# Setting the volume per atom of Si5Ge6Sn (C2) by varying the strain along [010] under uniaxial stress

The question is which strain along [010] under uniaxial stress gives Si5Ge6Sn (C2) a volume per atom of 23.63 Å³, with a tolerance of 0.02 Å³. PBE calculations in CP2K 2026.2 settle it. The available settings are 0, +1, +2 and +3 %. No other setting can be run.

First, 0 %: the run gives 23.27 Å³. It is known that stretching a crystal usually gives it more volume. Because the current value is too low, the next run used +2 % and obtained 23.51 Å³. Drawing a straight line through the last two results puts the target near +3.0 %. The run at +3 %, the nearest setting, gives 23.63 Å³. Since the result is within the tolerance, the search ends.

The table below lists every run described above, in the order in which they were made.

| strain (%) | volume per atom (Å³) |
|---|---|
| 0 | 23.27 |
| 2 | 23.51 |
| 3 | 23.63 |